The aim here is to find the strain along [0001] under uniaxial stress at which SiO2 (P6_222) attains a transverse strain of 0.3 %, to within 0.1 %. The transverse strain is computed with optB88-vdW in CP2K. No settings other than -1.6, -0.8, +0.8 and +1.6 % were considered in the runs.

A first calculation at −1.6 % gives a value of 0.7 %. The current value is too high, and the physics offers a clear guide here: a crystal that is stretched in one direction usually shrinks across it. Following this, the search turns to +0.8 %, where the value is −0.3 %. A linear estimate from the last two results places the target near −0.64 %. We therefore run at −0.8 %, the closest available setting, and obtain 0.3 %. This meets the target of 0.3 % within the tolerance, which concludes the search after three runs.